Among 12 crystals that contain lithium, one is sought whose maximum zone-centre phonon frequency without LO shift equals 973.46 cm⁻¹ to within 30.00 cm⁻¹. Candidates are calculated one by one with PBE in the unnamed plane-wave code.

Values of the mean nearest-neighbour distance from earlier calculations are given below for all candidates.

| candidate | mean nearest-neighbour distance (Å) |
|---|---|
| Li4CdP2 (R-3m) | 2.49 |
| Li2TaAsO6 (R3) | 1.90 |
| LiTi2BiO6 (P4/mmm) | 2.09 |
| LiV2HO6 (R3) | 1.65 |
| Li2BiAsCl12 (P-1) | 2.44 |
| RbLiTa2O6 (R32) | 2.13 |
| LiInTeO (Pmm2) | 2.32 |
| LiHF2 (R-3m) | 1.37 |
| LiLaZrTiO6 (P2/m) | 2.10 |
| LiReO4 (Fd-3m) | 1.80 |
| LiSn2BiO6 (P4/mmm) | 2.19 |
| LiOsSn2O6 (Fm-3m) | 2.09 |

The choice is guided by earlier results for crystals that contain lithium. In these, a larger mean nearest-neighbour distance mostly accompanies a lower maximum zone-centre phonon frequency without LO shift.

The first candidate is LiHF2. Its maximum zone-centre phonon frequency without LO shift comes out as 1544.42 cm⁻¹. The value lies above the target. Next comes Li2TaAsO6, which has a larger mean nearest-neighbour distance, namely 1.90 Å, and gives 832.81 cm⁻¹. A linear estimate places the target at a mean nearest-neighbour distance of about 1.80 Å. Among those not yet calculated, LiReO4 comes closest with 1.80 Å. It yields 976.49 cm⁻¹. This crystal is the one sought, and the search ends.